This report tracks a search for the pressure that brings the minimum direct gap of K2Te (antifluorite) to 2.873 eV within 0.030 eV, using PBE+D4 in CP2K 2026.2. The available settings are limited to 0, 1.5, 3 and 4.5 GPa.

Starting at 0 GPa gives 2.183 eV. Result of the first run: too low, at the end of the range of settings. The search therefore continues on the one remaining side, with 3 GPa, which gives 2.670 eV. By a straight line through the last two points, the target lies near 4.3 GPa. At 4.5 GPa, the closest available, the result is 2.856 eV. The target, 2.873 eV, is met within tolerance. Search complete.